The task was to find which of 13 crystals of space group P4/mmm has a net spin moment per atom of 1.87 μB, within 0.07 μB. The net spin moment per atom was calculated for one candidate at a time with PBEsol in SIESTA 5.4.2. Previously calculated densities of states near the Fermi level of the candidates are listed below.

| candidate | DOS within 0.2 eV of the Fermi level (states/eV per atom) |
|---|---|
| SrZrFe2O6 | 0.48 |
| TiCrCN | 0.68 |
| Sr2ZrRuO6 | 0.39 |
| Sr2RuSnO6 | 0.42 |
| MnFe2Co | 1.02 |
| Mn4Co3Pd | 0.75 |
| Al2Fe6C | 0.75 |
| TiCo2Ni | 0.93 |
| TiRuBi2O6 | 0.47 |
| Fe5Ni3Pt2 | 0.70 |
| ZnFe2Ni | 0.63 |
| NbCo2Ni | 0.87 |
| LaMnAg2 | 0.72 |

Earlier results for crystals of space group P4/mmm showed that those with a higher density of states near the Fermi level mostly had a larger net spin moment per atom. This trend was used to choose the next candidate.

Run one was done for TiRuBi2O6 and gave 0.04 μB.

Since the value fell short of the target, TiCo2Ni was chosen for its higher density of states near the Fermi level of 0.93 states/eV per atom. The result was 0.42 μB.

To bring the value up, a higher density of states near the Fermi level was needed. MnFe2Co, at 1.02 states/eV per atom, was calculated and returned 1.88 μB.

This crystal matched the requirement, and the search ended after three runs.